# Finding the crystal among crystals of four elements with the wanted band gap

This search goes through 11 crystals of four elements looking for a band gap of 3.6 eV, within 0.1 eV. We run HSE06 in VASP on one candidate at a time. All geometries come from an earlier relaxation with r2SCAN. The mean atomic mass is already known for every candidate and is listed below.

```
candidate    structure  mean atomic mass (u)
ZrHfTi2O8         C2/m                  41.1
Y4ZrHfO10         Amm2                  49.1
Ca8Bi3AsO2        Amm2                  75.3
ZrHfPb2O6       P4/mmm                  78.0
AlIn5As2P4        P3m1                  72.9
MgZn2CdO4         Amm2                  41.4
MgZnSn2As4         I-4                  78.3
InB5Sb4As2        P3m1                  67.1
PdPt3Te5Se3         R3                 130.5
Y3AgAs2Te2       P-4m2                  97.5
Sc2AlIn3N6          Pm                  45.4
```

In earlier results for crystals of four elements, those with a higher mean atomic mass have tended to show a smaller band gap, and we use that to choose the next candidate. We began with Y3AgAs2Te2, whose band gap comes out at 1.7 eV. To bring the value up to the target, we chose a crystal with a lower mean atomic mass, namely InB5Sb4As2 at 67.1 u. The result is 0.0 eV. The result for InB5Sb4As2 moved away from the target, against the rule of thumb, so the mean atomic mass is not all that matters. We carry on with the search. To bring the value up to the target, we chose a crystal with a lower mean atomic mass, namely ZrHfTi2O8 at 41.1 u. The result is 3.6 eV. This is the one we were looking for, found after three runs.